Finding the pressure at which Na2HgO2 (I4/mmm) attains a chosen lattice thermal conductivity at 300 K

At what pressure does Na2HgO2 (I4/mmm) reach a lattice thermal conductivity at 300 K of 9.24 W/(m K), within 0.40 W/(m K)? I addressed this with a series of PET-OMAD-S calculations in UPET. Calculations can be carried out only at the following settings: 0, 2.5, 5 and 7.5 GPa.

The initial calculation at 0 GPa resulted in 4.49 W/(m K). My first run, at an end of the range of settings, fell short of the target. With every remaining setting on one side of it, I continued with 2.5 GPa and obtained 6.79 W/(m K). From a linear estimate through the last two points, the target should lie at roughly 5.2 GPa. I chose 5 GPa as the nearest available setting, which gave 9.27 W/(m K). With this value inside the tolerance, I stopped the search after three runs in total.

The runs discussed so far are summarised below, in the order in which I made them.

\begin{tabular}{lr}
\hline
pressure (GPa) & lattice thermal conductivity at 300 K (W/(m K)) \\
\hline
0 & 4.49 \\
2.5 & 6.79 \\
5 & 9.27 \\
\hline
\end{tabular}